Choosing the biaxial strain in the (0001) plane that gives NbN (NiAs type) a wanted basal-plane Drude plasma energy

The task is to find the biaxial strain in the (0001) plane that gives NbN (NiAs type) a basal-plane Drude plasma energy of 3.075 eV. The result may differ from the target by 0.020 eV. Each run uses PBEsol in the unnamed plane-wave code. The available settings are limited to -2.4, -1.2, 0, +1.2 and +2.4 %.

At 0 %, the first run gives 3.245 eV.

The first value lies above the target. One run cannot tell which way to move. A second run at +1.2 % gives 3.375 eV.

The last two runs define a straight line. That line meets the target at about -1.6 %. The next run is at the nearest available setting, -1.2 %, and gives 3.142 eV.

Drawing a straight line through the last two results gives about -1.9 % for the target. The nearest setting available is -2.4 %. It yields 3.037 eV.

The settings -2.4 % and -1.2 % are neighbours. The target of 3.075 eV lies between their results. Neither result is within the tolerance. The closer one comes from -2.4 %, with 3.037 eV. A straight line between the two results reaches the target at about -2.0 %.

The following table collects every run described so far. The rows follow the order of the calculations.

| strain (%) | basal-plane Drude plasma energy (eV) |
|---|---|
| 0 | 3.245 |
| 1.2 | 3.375 |
| -1.2 | 3.142 |
| -2.4 | 3.037 |